Among 12 crystals of the Cu3Au type, the search looks for a linear thermal expansion coefficient at 300 K of 8.9 ×10⁻⁶/K, within 0.6 ×10⁻⁶/K. Each candidate is calculated in turn with PET-OMAD-S in UPET 0.3.1.

Candidates and their shear modulus, known from earlier calculations:

| candidate | shear modulus (GPa) |
|---|---|
| Cu3Ir | 65 |
| Ag3Rh | 35 |
| VRh3 | 162 |
| Ni3Sn | 84 |
| LaBi3 | 10 |
| Ag3Pd | 41 |
| Pt3Pb | 47 |
| Ni3Si | 109 |
| LaPb3 | 9 |
| Ni3Ge | 93 |
| Ni3Pb | 61 |
| Cu3Pd | 56 |

Earlier results for crystals of the Cu3Au type show that those with a higher shear modulus mostly have a smaller linear thermal expansion coefficient at 300 K. This guides the choice here.

The first candidate is Cu3Pd. Its linear thermal expansion coefficient at 300 K comes out at 13.9 ×10⁻⁶/K. That is too high, so a crystal with a higher shear modulus is next: Ni3Ge, at 93 GPa. It gives 12.0 ×10⁻⁶/K. Joining the last two results by a straight line points to a shear modulus of about 153 GPa. Among the rest, VRh3, at 162 GPa, is closest. Its result is 8.7 ×10⁻⁶/K. This crystal is the one looked for, found after three runs.